The task is to find which of 9 crystals that contain manganese has a minimum optical phonon frequency of 53.41 cm⁻¹, within 3.00 cm⁻¹. We calculate the minimum optical phonon frequency one candidate at a time with PET-OMat-S in UPET 0.3.1. We already know the volume per atom of each candidate from earlier calculations, listed here.

| candidate | volume per atom (Å³) |
|---|---|
| MnFe7 (P2/m) | 11.27 |
| Mn2Pd (P-3m1) | 14.55 |
| MnFe2Pt9 (P4/mmm) | 14.98 |
| Ti2VMn4W (R-3m) | 12.89 |
| Mn4CoNi2Pt (P4mm) | 12.86 |
| MnCo2Ni (Pmma) | 10.97 |
| Li6MnCoN4 (I222) | 9.03 |
| MnFe3Pt2 (P4/mmm) | 12.77 |
| V2MnCuS7 (C2) | 20.34 |

Earlier results for crystals that contain manganese show that a larger volume per atom mostly goes with a lower minimum optical phonon frequency. This guides the choice of the next candidate. Starting with Mn4CoNi2Pt, we obtain 78.77 cm⁻¹. That is too high, so the next candidate has a larger volume per atom: MnFe2Pt9, at 14.98 Å³. It gives 58.29 cm⁻¹. To bring the value down, we pick a crystal with a larger volume per atom, V2MnCuS7 at 20.34 Å³. It gives 51.76 cm⁻¹. This crystal fits the target of 53.41 cm⁻¹, and the search stops here.